For TiTa2W3 (P2/m), we seek the biaxial strain in the (100) plane giving a volume per atom of 16.5 Å³, with a tolerance of 0.1 Å³, from EAM calculations carried out in LAMMPS. Calculations are available only at -1.2, 0, +1.2 and +2.4 %.

The first run, at 0 %, gives 16.8 Å³.

The value so far is too high. Since stretching a crystal usually gives it more volume, the next run used -1.2 %, which gave 16.5 Å³. With this, the search for 16.5 Å³ is complete after two runs.